### Selection of a crystal from crystals that contain aluminium for a set transverse speed of sound

Among 17 crystals that contain aluminium, a crystal with a transverse speed of sound of 2.8 km/s, to within 0.1 km/s, was sought. Candidates were calculated one after another with PET-OMat-S, using UPET.

The table below gives the mean nearest-neighbour distance of every candidate, as known from previous calculations.

| candidate | mean nearest-neighbour distance (Å) |
|---|---|
| Al10CuW (R-3) | 2.735 |
| Sc2AlIn3N6 (P31m) | 2.038 |
| NbV2Al (Ama2) | 2.512 |
| NbAlC2 (P3m1) | 2.056 |
| AlBSb2 (P-4m2) | 2.444 |
| AlRuBi2O6 (R-3) | 2.042 |
| ZnAlPS (R3m) | 2.337 |
| NbAlCN (P4/mmm) | 2.184 |
| MgAl4CoO8 (F-43m) | 1.940 |
| AlNi6Au (P4/mmm) | 2.517 |
| LaAlRu (Imma) | 2.743 |
| AlRh (P3m1) | 2.539 |
| Al2Ga2InSb5 (Cm) | 2.710 |
| NbAlCoNi (P4mm) | 2.514 |
| AlIn5As4P2 (Pmm2) | 2.562 |
| Zn3Al5Au4 (P-42m) | 2.610 |
| Li2AlPt (F-43m) | 2.617 |

The choice of candidates was guided by earlier results for crystals that contain aluminium, in which the transverse speed of sound was mostly lower where the mean nearest-neighbour distance was larger.

The first candidate was NbV2Al, whose transverse speed of sound came out as 1.9 km/s. The value lay below the target, so the search moved to a smaller mean nearest-neighbour distance. For ZnAlPS, with 2.337 Å, the calculation gave 3.6 km/s. A linear estimate based on the last two results gave a mean nearest-neighbour distance of about 2.419 Å. The candidate AlBSb2, with 2.444 Å, was closest and resulted in 2.8 km/s. This crystal matched the target of 2.8 km/s, and the search ended after three runs.